Using VASP at the rev-vdW-DF2 level, we search for the biaxial strain in the (001) plane at which WMoO6 (P2_1/m) attains a minimum direct gap of 2.17 eV, to within 0.03 eV. The settings considered here are limited to 0, +1, +2 and +3 %.

Starting at +3 %, we obtain 2.51 eV.

The starting setting lay at the end of the available range and produced a value that was too high. Only settings on one side are thus admissible, and +1 %, tested next, gives 2.17 eV. Agreement with 2.17 eV is thus achieved within the tolerance, concluding the search after two runs.